I searched 9 crystals of space group R-3m that contain sulfur for an elastic constant C12 of 28.69 GPa, with a tolerance of 2.00 GPa, calculating one candidate at a time with r2SCAN in VASP. For each candidate, the mean nearest-neighbour distance is known from earlier calculations and is shown below.

```
candidate  mean nearest-neighbour distance (Å)
Cs4SeS                                  3.5608
Cd2SeS                                  2.7738
Cs4TeS                                  3.6049
Sn2SeS3                                 2.6035
MnS                                     2.5829
LaTlS2                                  3.0012
MgHgS2                                  2.3920
ScCuS2                                  2.2362
Pb2SeS                                  3.0196
```

For crystals of space group R-3m that contain sulfur, earlier results show that those with a larger mean nearest-neighbour distance mostly have a lower elastic constant C12, so I used that to guide the choice.

The first candidate is Cs4SeS, and its elastic constant C12 comes out as 10.51 GPa. That is too low. The next candidate has a smaller mean nearest-neighbour distance. It is LaTlS2, at 3.0012 Å, and it gives 27.74 GPa. So this is the crystal I was looking for.